Target: a band gap of 1.28 eV, give or take 0.20 eV. Candidates: 10 crystals of three elements. Method: TPSS in VASP, one crystal per run. Earlier calculations give the formation energy for each candidate, as follows.

| candidate | structure | formation energy (eV/atom) |
|---|---|---|
| Mg4Ta2S9 | P-3c1 | -1.18 |
| Mg3Te2Se | Imm2 | -1.05 |
| Mn2CoNi | P4/mmm | -0.06 |
| HgPb4S5 | I-4m2 | -0.28 |
| InWO4 | Cmmm | -1.77 |
| CsBaI3 | cubic perovskite | -1.80 |
| MgSiO3 | R3c | -2.74 |
| TiAl2W | Pmmm | -0.23 |
| TiMoSi | P3m1 | -0.06 |
| Hf3Si3N8 | R3 | -1.19 |

For crystals of three elements, earlier results point one way: a higher formation energy mostly comes with a smaller band gap. The choice of candidate follows this. Mn2CoNi first. Its band gap is 0.00 eV. The value falls short. A lower formation energy should help, so Mg3Te2Se, at -1.05 eV/atom. It gives 2.33 eV. On a straight line through the last two points, the target needs a formation energy of roughly -0.60 eV/atom. Nearest among those left: HgPb4S5, at -0.28 eV/atom. It gives 1.15 eV. So this is the crystal we were looking for.